## Share of In replaced by Ga needed for a chosen maximum zone-centre vibration frequency in InSb (zinc blende)

At which share of In replaced by Ga does the maximum zone-centre vibration frequency of InSb (zinc blende) reach 191.73 cm⁻¹, within 1.00 cm⁻¹? Calculations with MACE-MPA-0 in MACE are used to find out. For this, the options are 0, 25, 50, 75 and 100 %, with nothing outside that list.

At 25 %, the first result is 187.17 cm⁻¹. This is too low, and the right direction is not yet known. At 75 %, the second run gives 195.72 cm⁻¹. Using a straight line through the two latest runs, the estimate is about 52 %. The nearest setting available is 50 %. Result: 191.63 cm⁻¹. That is within tolerance of the target, so the search stops here after three runs.

The table below lists every run described above, in the order in which it was made.

```
share replaced (%)	max. vibration at Γ (cm⁻¹)
25	187.17
75	195.72
50	191.63
```